To find out at which biaxial strain in the (010) plane the strain normal to the plane of MgCdF4 (Cmmm) equals 0.6 % within 0.1 %, a series of PBEsol runs was made in Quantum ESPRESSO. The available runs cover -3, -1.5, +1.5 and +3 %, and nothing in between or beyond.

Starting at +1.5 %, we get −0.6 %. The value so far is too low. Since a crystal that is stretched in a plane usually gets thinner across it, the next setting to try is −3 %, which gives 1.3 %. The last two points, joined by a straight line, hit the target at about −1.3 %. At −1.5 %, the nearest setting on offer, the result is 0.6 %. It is within the tolerance, so the search is done after three runs.